**Which of the crystals that contain cadmium meets a set formation energy**

We search 16 crystals that contain cadmium for one with a formation energy of −1.1770 eV/atom, within 0.0800 eV/atom, computing candidates one by one with MACE-MPA-0 in MACE 0.3.16. For each candidate, the volume per atom from earlier calculations is as follows.

| candidate | volume per atom (Å³) |
|---|---|
| CdCo (P6/mmm) | 17.6 |
| Zn7CdS8 (P3m1) | 21.0 |
| MnCd (CsCl type) | 17.6 |
| CdCu2SnO4 (P-31m) | 14.5 |
| ZnCdSn2O6 (Cm) | 13.6 |
| Li8Cd4Pd3Sn (Pm-3m) | 16.4 |
| V3Cd8Pd (P4/mmm) | 19.2 |
| ZnCd2CuGe2O8 (Pm) | 11.5 |
| CaCdBi4O12 (Pm) | 15.0 |
| Cd2SeS (C2/m) | 22.3 |
| MgCd3Se2S2 (P3m1) | 27.5 |
| CdPb2S3 (P-3m1) | 24.8 |
| Mg2ZnCdCu2O6 (Cm) | 12.8 |
| BeCdO2 (Pmn2_1) | 10.7 |
| CdGeN2 (R3m) | 14.1 |
| MgZn4CdO6 (Cmmm) | 10.8 |

Earlier results for crystals that contain cadmium show that those with a larger volume per atom mostly have a higher formation energy. This guides the choice of candidates. We start with ZnCdSn2O6, which gives −1.6045 eV/atom. Too low. Moving to a larger volume per atom, we try Li8Cd4Pd3Sn (16.4 Å³) and get −0.3589 eV/atom. A straight line through the last two results puts the target at a volume per atom of about 14.6 Å³. Of the candidates left, CdCu2SnO4 comes nearest with 14.5 Å³, and it gives −1.1441 eV/atom. This crystal is the one sought, so the search ends after three runs.